Effective hole mass of Li5BrCl4 (I4/mmm) as a function of pressure

Sought: the pressure that gives Li5BrCl4 (I4/mmm) an effective hole mass of 0.765 mₑ ± 0.009 mₑ. Method: PBEsol. Program: the unnamed code. Calculations are available only at 0, 4, 8, 12 and 16 GPa.

Run 1: 16 GPa, result 0.711 mₑ. Run 1 was placed at a boundary setting and returned a value below the target. All remaining candidates lie on one side of it. The next run, at 8 GPa, returned 0.794 mₑ. The straight line through the previous two results meets the target at roughly 10.8 GPa, so the next run is at 12 GPa, the closest setting available. It gives 0.747 mₑ. The target 0.765 mₑ lies between the results for 8 GPa and 12 GPa, which are adjacent settings. Neither is within the tolerance. Of the two, 12 GPa is closer (0.747 mₑ). A straight line between them gives about 10.5 GPa for the target.